Locating the thickness of a film with (0001) faces at which Y2O3 (R-3c) attains a given mean nearest-neighbour distance

The aim was to find the thickness of a film with (0001) faces for which Y2O3 (R-3c) has a mean nearest-neighbour distance of 2.1781 Å, to a tolerance of 0.0020 Å. Calculations were carried out with SevenNet-l3i5+D3(BJ) in SevenNet. Runs are available at 7.5, 10, 12.4 and 14.9 Å and at no other settings.

An initial calculation at 14.9 Å returned 2.1995 Å.

An extreme setting was used for the first run, and its value exceeded the target. The remaining candidates therefore all lay to one side of it. Moving to 12.4 Å gave 2.1918 Å.

As the shift was in the right sense but too small, the search continued to 10 Å, where the value was 2.1785 Å.

The result is within the tolerance, and no further runs were needed. In total the search took three runs.